### WMoSeS3 (P3m1): reaching a target mean nearest-neighbour distance by varying the biaxial strain in the (0001) plane

At which biaxial strain in the (0001) plane does the mean nearest-neighbour distance of WMoSeS3 (P3m1) reach 2.4230 Å, within 0.0004 Å? We answer this with calculations using SevenNet-l3i5+D3(BJ) in SevenNet 0.13.0. Settings in between cannot be run. The allowed settings are -1.5, -1, -0.5 and 0 %.

We start at -0.5 %. The result is 2.4258 Å. The result so far is too high. We know that stretching a crystal usually moves its atoms apart. So the next run uses -1 %. It gives 2.4229 Å. This value is close enough to the target. No further runs are needed. The runs can be interpolated. Exactly 2.4230 Å then corresponds to about -0.983 %.